Here the pressure is varied until the effective hole mass of Mo4Se7S (Cm) lies within 0.006 mₑ of 0.806 mₑ. Every run uses PBE+D3(BJ) and the program VASP 6.6.1. The calculations can be carried out only at the following settings: 0, 1, 2, 3 and 4 GPa.

The first run, at 0 GPa, gives 0.908 mₑ. The opening run, at an extreme setting, gave too high a value. That leaves settings on a single side. Next is 2 GPa, with a result of 0.831 mₑ. The straight line through the last pair of points crosses the target at about 2.6 GPa, so the next run is at 3 GPa, the nearest setting. It yields 0.807 mₑ. That result is close enough to the target of 0.806 mₑ, and the search ends after three runs.